We look among 8 crystals of space group Pm that contain tellurium for one with an effective hole mass of 0.21 mₑ, within 0.02 mₑ. Each candidate is calculated separately with LDA in GPAW.

The band gap of every candidate is already known from previous calculations. The values are collected here:

\begin{tabular}{lr}
\hline
candidate & band gap (eV) \\
\hline
Zn8Cd2Te5Se4S & 0.4 \\
Zn5CdHg2Te8 & 0.5 \\
MgCd2HgTe4 & 0.5 \\
Mg3Cd4HgTe8 & 0.8 \\
Na2TeH2O & 1.2 \\
Zn8Cd2TeSe4S5 & 0.9 \\
BaSrTe2O6 & 1.9 \\
Zn8Cd2Te3Se4S3 & 0.6 \\
\hline
\end{tabular}

Previous results for crystals of space group Pm that contain tellurium indicate that the effective hole mass is mostly larger when the band gap is larger. That helps us choose among the candidates. For Zn8Cd2Te3Se4S3, the first crystal we calculate, the effective hole mass is 0.33 mₑ. The value exceeds the target. Next is Zn8Cd2Te5Se4S, with a smaller band gap, namely 0.4 eV. The calculation gives 0.23 mₑ. We have found the crystal we were looking for, after two runs.